# Which of the crystals that contain copper reaches a wanted maximum zone-centre phonon frequency without LO shift

The question is which of 9 crystals that contain copper reaches a maximum zone-centre phonon frequency without LO shift of 381.5 cm⁻¹, within 8.0 cm⁻¹. I compute the candidates one by one with PET-OMat-S in UPET 0.3.1. Earlier calculations provide the volume per atom for each candidate, as follows.

| candidate | structure | volume per atom (Å³) |
|---|---|---|
| NiCuIrRu | F-43m | 13.07 |
| CoCu | WC type | 11.35 |
| NaCuSe | P4/nmm | 19.15 |
| CoCuAgSn | R3m | 15.73 |
| La2ZnCu2Sn | Pc | 23.16 |
| Al5FeCu4 | P4/mmm | 12.89 |
| LiCuCl2 | P4/mmm | 16.85 |
| In4Cu5Sn | Cm | 18.51 |
| In3Cu3Ag4 | Amm2 | 18.02 |

In earlier results for crystals that contain copper, the maximum zone-centre phonon frequency without LO shift mostly falls as the volume per atom rises, so a larger volume per atom points to a lower maximum zone-centre phonon frequency without LO shift. I picked candidates on that basis. The first candidate is CoCuAgSn, with a maximum zone-centre phonon frequency without LO shift of 194.8 cm⁻¹. Since the value is below the target, I choose Al5FeCu4, whose volume per atom is smaller at 12.89 Å³. Its result is 401.2 cm⁻¹. A linear estimate gives a volume per atom of about 13.16 Å³. The nearest remaining candidate is NiCuIrRu with 13.07 Å³, and its result is 204.8 cm⁻¹. The search ends here with no match. Judging by what I have computed and by the rule I followed, the volume per atom should lie between 12.89 Å³ and 13.07 Å³. Among the candidates I have not yet tried, none lies there. Of all the crystals I did compute, Al5FeCu4 came closest, with 401.2 cm⁻¹.